In this example we ask at which biaxial strain in the (0001) plane the density of TaMoS4 (P-6m2) reaches 6.11 g/cm³, within 0.02 g/cm³. We answer the question with calculations using PBE+D3(BJ) in VASP 6.6.1. The available settings are limited to 0, +1, +2 and +3 %, and the answer must be sought among these.

At 0 %, the calculated value is 6.22 g/cm³. Our result is too high, and we use what is known to decide the next step. As stretching a crystal usually lowers its density, the appropriate setting is +1 %. With it we obtain 6.11 g/cm³. This is within the tolerance of the target, so the search ends here after two runs.